Calculations with r2SCAN in VASP 6.6.1 were run one candidate at a time to find which of 17 films that contain gallium gives an electron affinity of 4.770 eV within 0.070 eV.

The band gap of each candidate was already known from earlier calculations and is listed below.

| candidate | crystal structure | film | band gap (eV) |
|---|---|---|---|
| GaInAg2Se4(100) | I-4 | 15.0 Å | 0.656 |
| GaIn2SbAs2(010) | Cm | 8.6 Å | 1.201 |
| AlGaInAs3(11-20) | P3m1 | 4.2 Å | 2.047 |
| Al4GaSb5(010) | Imm2 | 10.9 Å | 0.807 |
| GaInP2(11-20) | R3m | 4.0 Å | 2.178 |
| Ga2InAs2P(100) | Imm2 | 8.1 Å | 1.456 |
| Sc5GaN6(010) | C2/m | 14.1 Å | 0.912 |
| Al2GaN3(11-20) | P-3m1 | 5.8 Å | 0.564 |
| Al3GaO6(11-20) | R-3 | 4.9 Å | 4.082 |
| Ga3In2Sb5(100) | Imm2 | 4.4 Å | 1.229 |
| GaIn2P3(010) | Imm2 | 12.1 Å | 1.502 |
| GaInTeS2(010) | Imm2 | 7.5 Å | 2.274 |
| Ga4InP5(010) | Cm | 5.8 Å | 0.744 |
| GaIn5N6(10-10) | P31m | 15.6 Å | 0.550 |
| GaIn3P4(010) | Cm | 8.1 Å | 1.956 |
| Al2GaAs2P(010) | Imm2 | 17.8 Å | 1.343 |
| Ga2O3(100) | C2/m | 11.9 Å | 2.863 |

The candidates were ordered using a trend found in earlier results for films that contain gallium: those with a larger band gap mostly had a smaller electron affinity.

The initial candidate, Al2GaN3(11-20), yielded an electron affinity of 4.249 eV. Since the value fell short of the target, GaIn5N6(10-10) was chosen for its smaller band gap of 0.550 eV. The result was 4.796 eV. This crystal matched the requirement, and the search ended after two runs.